Using VASP 6.6.1 with LDA, we search for the strain along [11-20] under uniaxial stress at which the density of Si5SnC6 (P3m1) equals 4.232 g/cm³, allowing 0.008 g/cm³. Runs can be performed at -3, -1.5, 0, +1.5 and +3 %, but not at any intermediate setting.

Our first run is at 0 % and gives 4.142 g/cm³. So far the value is too low. We know that stretching a crystal usually lowers its density, so the search continues with −1.5 % and obtains 4.184 g/cm³. A linear estimate from the last two results points to about −3.2 %, so we run at −3 % and obtain 4.229 g/cm³. The result falls within the tolerance, and no further runs are needed.